In this exercise, the pressure is varied until the density of TiSe2 (CdI2 type) lies within 0.02 g/cm³ of 5.74 g/cm³. The density is calculated with PBE+D3(BJ) in VASP. You may choose from 0, 1.5, 3 and 4.5 GPa, and no other settings are possible.

The search begins at 0 GPa, which gives 5.56 g/cm³. So far the result is too low, and it is known that pressure raises the density. The search therefore continues with 3 GPa and obtains 5.88 g/cm³. Taking a straight line through the last two points, the target falls at about 1.7 GPa. Running at the nearest setting, 1.5 GPa, gives 5.74 g/cm³. With this, the result is within the tolerance and we stop after three runs.